### Finding the pressure that gives BiFeO3 (R3c) a chosen minimum direct gap

The aim here is a minimum direct gap of 1.080 eV for BiFeO3 (R3c), to within 0.010 eV, by adjusting the pressure. Each trial is a calculation with PBE in GPAW. The calculations can only be carried out at a fixed set of settings, namely 0, 2.5, 5, 7.5 and 10 GPa.

The search opens at 7.5 GPa, with a result of 0.881 eV.

The value is below the target, but from one run we cannot yet tell which way the setting should change. A second run at 2.5 GPa gives 1.018 eV.

If the result changed in a straight line, the target would lie at about 0.2 GPa. The run at 0 GPa, the nearest available setting, gives 1.080 eV.

This is close enough to the target of 1.080 eV, so the search stops after three runs.